## Which of the crystals of space group P31m has the required density?

We are given 11 crystals of space group P31m and wish to find one whose density lies within 0.090 g/cm³ of 3.675 g/cm³. The density is computed for a single candidate at a time, with PBE in the unnamed code.

For every candidate the mean atomic mass is known beforehand, as listed here.

```
candidate  mean atomic mass (u)
Zn2BeSe3                   62.8
Al3BiO3                    48.3
Zn5CdSe6                   76.1
YAl5N6                     25.7
ZnBe5Se6                   48.7
Zn5BeSe6                   67.5
Sn3Se2                    102.8
AlB2P3                     23.6
Zn4O                       55.5
Al2GaP3                    36.1
Zn5CdS6                    52.6
```

We are guided by earlier results for crystals of space group P31m: within this group, a higher mean atomic mass mostly goes with a higher density.

For the first candidate, Zn4O, we obtain a density of 4.726 g/cm³. Since the value is too high, we choose YAl5N6, with a lower mean atomic mass of 25.7 u, and obtain 3.646 g/cm³. That matches the target of 3.675 g/cm³, so this crystal is the one sought.